The aim of this experiment is to find the biaxial strain in the (111) plane at which InAgAuPd (F-43m) has a strain normal to the plane of -0.91 %, with a tolerance of 0.10 %. The runs use LDA in VASP. We can perform runs at -1.5, -0.75, +0.75 and +1.5 %, but at no other settings.

Starting at +1.5 %, the result is -1.10 %.

Because a crystal that is stretched in a plane usually gets thinner across it, a result that is too low tells us which side to search next. The protocol takes +0.75 % and obtains -0.57 %.

Settings +0.75 % and +1.5 % are adjacent, and their results enclose the target of -0.91 %. Both miss it by more than the tolerance. The best available choice is +1.5 %, which gives -1.10 %. A straight line between the two points crosses the target near +1.23 %.